For Ti6TaVC4 (Cm), the pressure was sought at which the lattice parameter b equalled 5.99 Å to within 0.01 Å. The runs used r2SCAN in the unnamed code. Calculations could be carried out only at 0, 3, 6 and 9 GPa.

At 0 GPa, the first run gave 6.02 Å. At this point the result was too high. It is known that pressure usually shortens the lattice parameters. The search therefore moved to 6 GPa, which gave 5.95 Å. From the last two runs, a linear estimate placed the target near 2.6 GPa. The nearest available setting, 3 GPa, gave 5.99 Å. With the result within the tolerance around the target of 5.99 Å, the search was complete after three runs.